**Finding the strain along [11-20] under uniaxial stress that gives Al3Sb2As (P3m1) a chosen transverse strain**

At which strain along [11-20] under uniaxial stress does the transverse strain of Al3Sb2As (P3m1) reach 0.67 %, within 0.07 %? PET-OMat-S calculations in UPET answer this. Only -3, -1.5, +1.5 and +3 % are available as settings for the runs.

The search begins at −1.5 %, which gives 0.34 %.

We know that a crystal that is stretched in one direction usually shrinks across it. With the current value too low, this points to −3 %, which yields 0.70 %.

That is close enough to the target 0.67 %, and the search ends. It takes two runs in total.

Interpolation between the runs puts exactly 0.67 % at about −2.88 %.